The goal is a density of 5.057 g/cm³ for BeSe (zinc blende), within 0.040 g/cm³. We vary the pressure and calculate each setting with r2SCAN in VASP 6.6.1. We pick the answer from 0, 5, 10 and 20 GPa, because those are the only settings we can run.

The first run, at 5 GPa, gives 4.481 g/cm³. With the value too low, we turn to 10 GPa, because pressure raises the density. This run gives 4.695 g/cm³.

The linear estimate from the last two runs points to about 18.5 GPa, so we run the nearest setting, 20 GPa, and get 5.065 g/cm³. The result falls within the tolerance, and we stop after three runs.